To find the pressure at which the lattice parameter c of ZrSi3O8 (R3m) is 28.0528 Å, within 0.0050 Å, I ran a series of calculations with PBE in VASP 6.6.1. The settings open to us are 0, 0.5, 1, 1.5 and 2 GPa, and no other values can be run.

The first run, at 0 GPa, gave 28.1026 Å. Since the value was too high and pressure usually shortens the lattice parameters, the sensible next step was 0.5 GPa. It gave 28.0773 Å. On a straight line through the previous two points the target falls at about 0.98 GPa. Taking the nearest setting, 1 GPa, gave 28.0543 Å. Since this lies within the tolerance, the search was complete after three runs.